At which share of N replaced by As does the volume per atom of InN (zinc blende) reach 24.149 Å³, within 0.600 Å³? Calculations with PET-OMAD-S in UPET 0.3.1 are used to find out. For this, the options are 0, 25, 50, 75 and 100 %, with nothing outside that list.

First up is 0 %, giving 15.539 Å³. Run one used an extreme setting, and its value was too low. That leaves settings on one side only, and 50 % comes next, giving 21.222 Å³. A linear estimate from the last two runs points to about 76 %. The closest setting we can use is 75 %, and it gives 24.566 Å³. After three runs, the target is met at 75 %, where the result is 24.566 Å³.